Tuning the surface energy of TiN (rock salt) by thickness of a film with (110) faces

To pin down the thickness of a film with (110) faces at which TiN (rock salt) had a surface energy of 3.197 J/m², within 0.006 J/m², a series of PBEsol runs was made in SIESTA 5.4.2. Only a fixed set of settings was available for the simulations: 4.5, 6, 7.4 and 8.9 Å.

A first calculation at 6 Å yielded 3.215 J/m². The first value was too high. Without knowing which way to move, we ran a second calculation at 8.9 Å, which gave 3.094 J/m². Since 6 Å and 8.9 Å bracketed the target, 7.4 Å was tried next and gave 3.200 J/m². That settled it. The result lay within the tolerance, and three runs had been enough.